Target: strain normal to the plane of Mg (hcp) equal to -0.987 % ± 0.100 %, varying the biaxial strain in the (0001) plane. Method: PBEsol, run in VASP. Calculations are available only at the following settings: -2, -1, +1 and +2 %.

The search begins at +1 %, where the value obtained is -0.598 %. It is known that a crystal that is stretched in a plane usually gets thinner across it. With the present value too high, the next run uses +2 % and gives -0.949 %. The result lies within the tolerance, so the search ends here.